Using PBE in VASP, we calculate the density of 8 crystals that contain cobalt, one at a time, until we find one at 6.7 g/cm³ within 0.1 g/cm³. The following table gives the known mean atomic mass for every candidate.

| candidate | mean atomic mass (u) |
|---|---|
| CoSi (Pmma) | 43.51 |
| CoW3 (Fm-3m) | 152.61 |
| RbCo3Ag (Pm-3m) | 74.03 |
| TiCoH3 (cubic perovskite) | 21.96 |
| Al4CoNi3 (Im-3m) | 42.87 |
| LiCo3Pt (Pm-3m) | 75.76 |
| Al6CoRu5 (P4/mmm) | 60.51 |
| Al4Co3Ni (Im-3m) | 42.93 |

Among crystals that contain cobalt, a higher mean atomic mass usually goes with a higher density, according to earlier results. This helps us decide which candidate to try next.

Our first calculation is for Al6CoRu5, with a result of 7.6 g/cm³. We are too high, which points to a crystal with a lower mean atomic mass. With 43.51 u, CoSi fits, and it gives 6.7 g/cm³. This crystal matches the target of 6.7 g/cm³, so the search ends after two runs.